Tuning the mean nearest-neighbour distance of W3Se5S (single layer) by biaxial strain in its plane

This section determines the biaxial strain in its plane for which W3Se5S (single layer) has a mean nearest-neighbour distance of 2.4713 Å, with a tolerance of 0.0010 Å. The calculations were done with LAMMPS 22 Jul 2025 at the Stillinger-Weber level. Permitted settings for the runs: 0, +0.5, +1 and +2 %.

The search starts at 0 %, with a result of 2.4674 Å. The current result is too low. Since stretching a crystal usually moves its atoms apart, the next run uses +0.5 %, on the side this indicates. It gives 2.4745 Å. Settings 0 % and +0.5 % are adjacent among those available, and the target of 2.4713 Å lies between their results. Neither result is within the tolerance. The closest is that of +0.5 %, at 2.4745 Å. Linear interpolation between the two results reaches 2.4713 Å at about +0.27 %.